**A screen of germanium-doped crystals that contain phosphorus for a chosen substitution energy**

Which of 14 germanium-doped crystals that contain phosphorus has a substitution energy of 0.945 eV, within 0.100 eV? We calculate the substitution energy with PET-OMat-S in UPET 0.3.1, one candidate at a time. We already know the change in volume per atom of every candidate from earlier calculations. Here they are.

| candidate | crystal structure | defect | change in volume (%) |
|---|---|---|---|
| Ga3As2P | Cm | Ge-doped, cell of 36 atoms | 0.838 |
| P3N5 | Imm2 | Ge-doped, cell of 32 atoms | 1.657 |
| Cs2TiPS | Pmmm | Ge-doped, cell of 25 atoms | 1.754 |
| Al2AsP | P3m1 | Ge-doped, +1.2% biaxial strain in the (0001) plane, cell of 36 atoms | 0.606 |
| Ga5InP6 | P3m1 | Ge-doped, cell of 36 atoms | 0.129 |
| LiPF6 | R-3 | Ge-doped, +3% biaxial strain in the (0001) plane, cell of 32 atoms | 2.185 |
| TaNbP2 | Imm2 | Ge-doped, +0.5% biaxial strain in the (010) plane, cell of 36 atoms | 0.574 |
| AlGaInP3 | P3m1 | Ge-doped, cell of 24 atoms | -2.100 |
| AgP2 | P2_1/c | Ge-doped, cell of 24 atoms | 0.893 |
| Ga5As4P | Cm | Ge-doped, cell of 50 atoms | 0.065 |
| SrZn2P2 | P-3m1 | Ge-doped, cell of 30 atoms | 0.947 |
| B2PN | R3m | Ge-doped, cell of 52 atoms | 2.902 |
| Hf2Ru2AsP | P-6 | Ge-doped, cell of 36 atoms | 0.086 |
| In7As4P3 | R3 | Ge-doped, cell of 28 atoms | 0.210 |

For germanium-doped crystals that contain phosphorus, a larger change in volume per atom mostly means a higher substitution energy. We use this to choose the next candidate.

We calculate Ge-doped Al2AsP first. It gives 1.799 eV. The result is above the target. Next: a crystal with a smaller change in volume per atom, namely Ge-doped Ga5As4P (0.065 %). Result: 0.921 eV. This crystal meets the target of 0.945 eV. The search ends after two runs.